Of 12 indium-doped crystals, one with a change in volume per atom of 2.8 %, within 0.2 %, is sought. Each candidate is calculated in turn with PBE in VASP. Earlier calculations give the following values of distance to the site's neighbours for the candidates.

```
candidate	crystal structure	defect	mean distance to neighbours (Å)
SiGeN2O	Cm	In-doped, cell of 30 atoms	2.0691
VO2	P4_2/mnm	In-doped, cell of 24 atoms	2.1504
NiAg	R-3m	In-doped, cell of 32 atoms	2.7412
CdSnSb2	R3m	In-doped, cell of 28 atoms	2.9221
Sc2GeTe4	I-4m2	In-doped, cell of 35 atoms	3.0666
LiMg6GaO8	P4/mmm	In-doped, cell of 32 atoms	2.2018
Mo2Si3C5	R3m	In-doped, cell of 40 atoms	2.1577
ZrHfGe2O8	I-4	In-doped, cell of 24 atoms	2.0556
BaSnO3	cubic perovskite	In-doped, cell of 40 atoms	2.1610
GaAl3As4	Pm	In-doped, cell of 32 atoms	2.6399
SnSiO4	P2	In-doped, cell of 36 atoms	2.0378
AlGaSbAs	P3m1	In-doped, cell of 36 atoms	2.7406
```

Trend for indium-doped crystals from earlier results: larger distance to the site's neighbours, mostly smaller change in volume per atom. The candidates are chosen accordingly.

The first candidate is In-doped NiAg. Its change in volume per atom: 0.5 %. Since the last result is too low, the next candidate has a smaller distance to the site's neighbours: In-doped LiMg6GaO8, at 2.2018 Å, giving 4.8 %. Too high. Next candidate, larger in distance to the site's neighbours: In-doped GaAl3As4 (2.6399 Å), with 1.3 %. The search stops here with no crystal found for the target of 2.8 %. By the rule of the search and the results so far, the distance to the site's neighbours must lie between 2.2018 Å and 2.6399 Å, but every untried candidate lies outside this range. The closest result was that of In-doped GaAl3As4, 1.3 %. Total: three runs.